Take ZrV2 (cubic Laves). We change its biaxial strain in the (001) plane until the in-plane stress is 2.1 GPa, within 0.2 GPa. The calculations are AM05, done in SIESTA. The catch is that runs exist for -2.4, -1.2, +1.2 and +2.4 % and for nothing in between.

Start with −1.2 %. The value comes out at −1.1 GPa. Right now we are too low. From physics, more stretching needs more tensile stress. So the next run should use +1.2 %. That run gives 1.1 GPa. From a straight line through the last two runs, the target sits at roughly +2.3 %. Running at +2.4 %, the closest option, gives 2.2 GPa. This is close enough to 2.1 GPa. We are done, after three runs.